Using MACE-MPA-0+D3(BJ) in MACE 0.3.16, we search for the biaxial strain in the (0001) plane at which the strain normal to the plane of Si3GeO8 (P321) equals 0.266 % to within 0.050 %. The calculations, however, can be carried out only at -2, -1, +1 and +2 %, so any answer has to come from among these settings.

We begin at +1 %, where the calculation yields -0.260 %. So far the result is too low. Physics tells us that a crystal that is stretched in a plane usually gets thinner across it, and following that hint we move to -2 %, where the value comes out at 0.555 %. If we draw a straight line through the last two results, it meets the target at roughly -0.9 %. We therefore run at -1 %, the closest setting available, and obtain 0.271 %. Since this is within the tolerance of the target, the search ends at this point.